For GaInCu2O4 (P-3m1), the uniaxial stress is to be brought to −3.13 GPa within 0.30 GPa by choosing the strain along [1-100] under uniaxial stress. Runs use MACE-MPA-0 in MACE 0.3.16. The available settings are -2.4, -1.2, +1.2 and +2.4 %, and no others.

At +1.2 %, the first calculation gives 1.53 GPa. So far the result is too high. It is known that more stretching needs more tensile stress. The search therefore moves to −1.2 %, which gives −1.52 GPa. The last two runs, joined by a straight line, point to about −2.5 %. The run is made at −2.4 %, the nearest setting, and gives −2.99 GPa. That meets the target of −3.13 GPa within the tolerance, so no further runs are needed.